I am searching 14 crystals that contain tin for a maximum zone-centre phonon frequency without LO shift of 891.79 cm⁻¹, within 30.00 cm⁻¹, calculating one candidate at a time with PBEsol in VASP.

Earlier calculations give the following volumes per atom for the candidates:

```
candidate         volume per atom (Å³)
Sn3Te2Se (P-3m1)                29.414
Si3Sn3N8 (P-6)                  13.089
LiCdAuSn (F-43m)                18.763
Si2SnC3 (P6_3mc)                12.122
BeSnPbSe3 (P3m1)                24.820
NaSnP (P6_3mc)                  25.092
Si5GeSn2 (Cm)                   23.536
SnSe2 (rutile)                  27.451
SnO2 (C222_1)                   22.562
SiGeSn2O8 (C2)                  15.767
SnBi3 (R-3m)                    31.860
BaZr2SnO6 (Amm2)                14.589
GeSnSe2 (R-3m)                  23.843
SiGe2SnO8 (C2)                  15.288
```

Among crystals that contain tin, a larger volume per atom has mostly gone with a lower maximum zone-centre phonon frequency without LO shift in earlier results, so I let that guide the choice.

Candidate 1 is GeSnSe2. Result: 156.57 cm⁻¹. The result is below the target, so I picked Si2SnC3, with a smaller volume per atom of 12.122 Å³. Result: 909.03 cm⁻¹. Good enough: this crystal meets the target, and it took two runs.